### Strain along [100] under uniaxial stress as a control on the transverse strain of SrCaZn5Ni5 (Cmm2)

Using TPSS in VASP 6.6.1, the strain along [100] under uniaxial stress is varied until the transverse strain of SrCaZn5Ni5 (Cmm2) lies within 0.1 % of -0.7 %. Runs are possible at -3, -1.5, +1.5 and +3 % only, so the answer has to be one of these settings.

Starting at -1.5 %, the calculation gives 0.4 %. So far the result is too high, and because a crystal that is stretched in one direction usually shrinks across it, the search moves to +3 %. There the calculation gives -0.7 %. This is within the tolerance, and the search ends after two runs.